A search by elastic constant C44 among crystals that contain sulfur

Calculations with SevenNet-l3i5 in SevenNet, one candidate at a time, should find which of 12 crystals that contain sulfur has an elastic constant C44 of 21 GPa within 1 GPa. The following table collects the volume per atom of the candidates, as earlier calculations give it.

| candidate | volume per atom (Å³) |
|---|---|
| BePbS2 (R-3m) | 18.6 |
| MgZnCdS3 (P3m1) | 23.1 |
| InAg2BS4 (I-4) | 20.8 |
| MgZn3Se2S2 (R3m) | 22.6 |
| BiAsS4 (I4_1/a) | 23.3 |
| NaLiAl2S4 (P3m1) | 22.3 |
| YS (rock salt) | 21.3 |
| Cd4SeS3 (P3m1) | 27.1 |
| NaAlS2 (P3m1) | 24.2 |
| MgCd3Se3S (R3m) | 28.3 |
| NbSF2 (P4/mmm) | 20.4 |
| ZnCuS2 (P3m1) | 19.0 |

To choose among the candidates, the search uses what earlier results show for crystals that contain sulfur, namely that a larger volume per atom mostly comes with a lower elastic constant C44. Starting with MgZn3Se2S2, we find an elastic constant C44 of 17 GPa. Too low, so we pick a crystal with a smaller volume per atom, namely InAg2BS4 at 20.8 Å³. It yields 20 GPa. This crystal is therefore the one the search looks for.